Search over share of Sn replaced by Ge for a wanted lattice parameter b of SrCaSn (Pnma)

For SrCaSn (Pnma), the share of Sn replaced by Ge was sought at which the lattice parameter b equals 5.14 Å, within 0.01 Å. The answer was obtained from vdW-DF-C09 calculations in SIESTA 5.4.2. Runs can only be carried out at the following settings: 0, 25, 50, 75 and 100 %.

A first run was made at 25 % and gave 5.09 Å. Too low a value was obtained, and one run does not show which way to go. A second run at 75 % gave 4.97 Å. From a straight line through the last two runs, the target is expected at about 4 %. The closest available setting is 0 %, and it gave 5.14 Å. The tolerance is met by this value, so the search was concluded.